The question is which of 10 crystals that contain germanium has a Debye temperature of 392.8 K, within 9.0 K. I calculated the Debye temperature with PET-OMat-S in UPET, one candidate at a time.

These are the candidates, along with their mean atomic mass, which is already known:

| candidate | mean atomic mass (u) |
|---|---|
| Ta3Ge (Pm-3n) | 153.9 |
| TiWGe2 (Pmm2) | 94.2 |
| Cr12CdHgGe2 (Fm-3) | 67.6 |
| CoNiSiGe (Pm) | 54.6 |
| Si3Ge (Cmcm) | 39.2 |
| Sc2Au2GeSn (P-4m2) | 112.5 |
| ZnGeH6 (Imma) | 18.0 |
| Co3W3SiGe2 (P-62m) | 100.2 |
| Sc3AlGe (Pm-3m) | 46.9 |
| Ni4SiGeO8 (F-43m) | 33.1 |

Looking at earlier results for crystals that contain germanium, those with a higher mean atomic mass tend to have a lower Debye temperature. I used that to pick candidates.

1. I started with Ta3Ge, which gives 275.1 K.
2. That's too low, so next is a crystal with a lower mean atomic mass: Sc2Au2GeSn, at 112.5 u. It gives 249.7 K.
3. Sc2Au2GeSn went in the opposite direction to what the mean atomic mass suggested, so the mean atomic mass is only a rough guide. Since the result is below the target, I picked a crystal with a lower mean atomic mass, Sc3AlGe with 46.9 u, and got 396.1 K.

This one meets the target of 392.8 K, so the search ends here after three runs.